**Search over biaxial strain in the (110) plane for a target volume per atom of SnO2 (rutile)**

For SnO2 (rutile), the biaxial strain in the (110) plane is varied until the volume per atom comes to 11.880 Å³, within 0.040 Å³. The calculations use r2SCAN in the unnamed plane-wave code. The available settings are -2, -1, 0, +1 and +2 %, and runs at any other setting are not possible.

Run 1, at 0 %: 12.086 Å³. Value too high. The correction follows from the fact that stretching a crystal usually gives it more volume, so -1 % is run next and gives 11.892 Å³. This matches the target within tolerance. Two runs in total.